We want to know at which shear strain between [110] and [001] the mean nearest-neighbour distance of NbAl4Ru5 (P4/m) reaches 2.5939 Å, within 0.0020 Å. We answer this with PBEsol calculations in the unnamed code. Runs are available at 0, +1.5, +3 and +4.5 % and at no other settings.

We begin at +3 % and obtain 2.5661 Å. The value lies below the target. One point does not show the direction of change, so we try +4.5 % next and get 2.5500 Å. At 0 %, the available setting closest to the linear estimate of +0.4 % from the last two runs, the result is 2.5948 Å. This is within the tolerance, so the search is complete.